At which biaxial strain in the (10-10) plane does ZrTi2N3 (P-3m1) have a strain normal to the plane of -2.08 %, to within 0.20 %? We address this with PET-OMat-S calculations in UPET 0.3.1. Only the settings -3, -1.5, +1.5 and +3 % were available for the runs.

The first run, at -3 %, gives 2.36 %. The value obtained so far is too high. Since a crystal that is stretched in a plane usually gets thinner across it, the search moves to +1.5 %. This run gives -1.17 %. By a linear estimate, the target lies at roughly +2.7 %. The run is made at +3 %, the nearest available setting. It returns -2.19 %. The result falls within the tolerance. In total, the search took three runs.